We sought, among 10 crystals of space group C222_1, a crystal with a formation energy of -2.2547 eV/atom to within 0.0800 eV/atom. Candidates were calculated one after another with PBEsol using VASP 6.6.1. The known values of the mean atomic mass for the candidates are given in the following table.

```
candidate  mean atomic mass (u)
Na2ZnGeO4                    31
Na2ZnSnO4                    37
Al3SbAsP                     51
Si4GeSn                      51
SrMnO3                       38
Na2ZnPbO4                    48
Na2MgSiO4                    20
SiGeO4                       27
GeO2                         35
Na2ZnSiO4                    25
```

The choice of candidates was guided by earlier results for crystals of space group C222_1, in which a higher mean atomic mass mostly goes with a higher formation energy.

The first candidate, Na2ZnPbO4, gives a formation energy of -1.3134 eV/atom. With the value above the target, the search moved to Na2ZnSnO4, a crystal with a lower mean atomic mass (37 u), which gives -1.6059 eV/atom. To lower the result, we selected a crystal with a lower mean atomic mass: Na2ZnGeO4, at 31 u. Its calculation yields -1.7685 eV/atom. The value lies above the target. The next candidate, Na2ZnSiO4, has a lower mean atomic mass of 25 u and gives -2.1938 eV/atom. With the tolerance met, this crystal is identified as the one sought.